Worked exercise: searching crystals with the cubic perovskite structure that contain oxygen for a given band gap

Exercise: search 8 crystals with the cubic perovskite structure that contain oxygen for a band gap of 4.08 eV. The tolerance is 0.10 eV. We calculate one candidate at a time with mBEEF in VASP 6.6.1.

The table lists the volume per atom of each candidate. These values come from earlier calculations.

```
candidate,volume per atom (Å³)
BaScO3,14.914
BaTaO3,13.675
BaNbO3,13.763
SrTiO3,12.020
SrSnO3,13.530
KTaO3,12.725
GdGaO3,11.140
LaGaO3,11.618
```

We can use a trend found in earlier results for crystals with the cubic perovskite structure that contain oxygen. In these crystals, the band gap is mostly smaller where the volume per atom is larger. That guides our choice.

We start with KTaO3. The calculation gives 2.51 eV. We are below the target. We therefore move to a smaller volume per atom. The candidate LaGaO3 has 11.618 Å³ and gives 4.06 eV. This is within the tolerance. So this crystal is the one we were looking for.